The goal is an elastic constant C13 of 149.30 GPa, within 7.00 GPa. The candidates are 8 crystals of space group P6_3/mmc that contain boron. We calculate them one after the other with PBEsol, using VASP.

We already know the formation energy of every candidate from earlier calculations:

```
candidate	formation energy (eV/atom)
TaB2	-0.7045
OsB2	-0.2254
WB2	-0.3764
Ca3BPO3	-2.4352
Pb3BPO3	-1.1380
Nb2BAs	-0.7581
ReB2	-0.4506
Zr2RuB	-0.2302
```

Among crystals of space group P6_3/mmc that contain boron, the elastic constant C13 is mostly higher where the formation energy is higher. This is known from earlier results. We choose candidates with it in mind. The first candidate is Pb3BPO3. The calculation gives 29.65 GPa. This falls short. We try OsB2, with a higher formation energy of -0.2254 eV/atom. It gives 248.58 GPa. We draw a straight line through the last two results. It points to a formation energy of about -0.6392 eV/atom. The closest remaining crystal is TaB2 (-0.7045 eV/atom). Its result is 148.28 GPa. So this crystal is the one we wanted. We stop.